**Selection of a crystal by effective electron mass from crystals of four elements**

Which of 12 crystals of four elements has an effective electron mass of 0.186 mₑ, within 0.030 mₑ, is determined with PBEsol in Quantum ESPRESSO, the effective electron mass being calculated for one candidate at a time.

The candidates are listed below together with their minimum direct gap, taken from earlier calculations.

```
candidate,minimum direct gap (eV)
Al2Ga2SbAs3 (Pm),0.578
CsKMgTe2 (P-4m2),1.542
AlGa2AsN2 (C222_1),0.893
Zn2Sn2AsP3 (C2),0.558
KSn2BiO6 (P4/mmm),2.477
Ta2PbBi2O9 (I4/mmm),2.728
V2AgHO6 (R3),1.079
Zn2GeSnO6 (R3),1.442
HgPbSeS (P3m1),0.727
RbLi2CuO2 (I4mm),3.078
Ba3Sc2O5F2 (I4/mmm),4.165
Zn4Te2SeS (Pm),0.336
```

Earlier results for crystals of four elements show that a larger minimum direct gap mostly goes with a larger effective electron mass. This is used to guide the choice.

Zn2Sn2AsP3 is calculated first and yields 0.048 mₑ. As the value is too low, AlGa2AsN2 is calculated next, its minimum direct gap being larger at 0.893 eV. The result is 0.111 mₑ. With a straight line through the last two results, the target is placed at a minimum direct gap of about 1.292 eV. Of the candidates left, Zn2GeSnO6 is nearest, at 1.442 eV, and the result is 0.201 mₑ. The target is met by this crystal, so no further candidates are examined.